The search seeks, among 11 crystals of space group P-4m2, one with a Debye temperature of 412.52 K to within 10.00 K, calculating each candidate in turn with PET-OMat-S in UPET 0.3.1. For each candidate, the volume per atom from earlier calculations is as follows.

| candidate | volume per atom (Å³) |
|---|---|
| In6Sb5As | 35.3 |
| ScGa5N6 | 12.2 |
| ScAl5N6 | 11.3 |
| Si2GeSn | 24.9 |
| Mg2SeS | 25.0 |
| Si3Ge | 21.1 |
| NbFeN2 | 11.7 |
| Al2SbAs | 26.8 |
| ScInN2 | 15.4 |
| Hf2CoNi3Si4 | 13.5 |
| ScIn5N6 | 15.9 |

For crystals of space group P-4m2, earlier results indicate that the Debye temperature mostly falls as the volume per atom rises: a larger volume per atom usually means a lower Debye temperature. This informs the selection.

1. ScIn5N6 is taken first and gives 386.77 K.
2. Since the value is too low, ScInN2 follows, with its smaller volume per atom of 15.4 Å³. The result is 403.14 K.

This crystal is therefore the one sought, and the search ends.